Among 13 crystals of space group P-6m2 that contain cobalt, which one has a net spin moment per atom of 2.03 μB (within 0.06 μB)? We compute candidates singly with r2SCAN in the unnamed plane-wave code. Before these calculations, PBEsol relaxes the crystal structures. From earlier calculations we already know the density of states near the Fermi level of every candidate. The table collects these values.

```
candidate   DOS within 0.2 eV of the Fermi level (states/eV per atom)
CoCu2Ag                                                          0.52
Mn2CoRhGe2                                                       0.53
Co2Pd2SiGe                                                       0.37
Ti2Co2SiGe                                                       0.67
Y2CrCoO6                                                         0.53
Y2AlCoO6                                                         0.31
Mn2ZnCoGe2                                                       0.52
FeCo2                                                            0.99
FeCo5                                                            0.82
Co2AgAu                                                          0.63
Mn2CoRuGe2                                                       0.56
Y2CoNiO6                                                         0.58
In3Co4Au                                                         0.82
```

Earlier results on crystals of space group P-6m2 that contain cobalt guide the search. In that group, crystals whose density of states near the Fermi level is higher mostly have a larger net spin moment per atom. The first candidate is Mn2ZnCoGe2, and its net spin moment per atom comes out as 1.22 μB. Too low, so we turn to a higher density of states near the Fermi level and pick FeCo5 (0.82 states/eV per atom). The result is 1.90 μB. The value lies below the target, so the next candidate has a higher density of states near the Fermi level: FeCo2 at 0.99 states/eV per atom, giving 2.00 μB. This meets the target 2.03 μB, so this crystal is the one we look for. The search ends after three runs.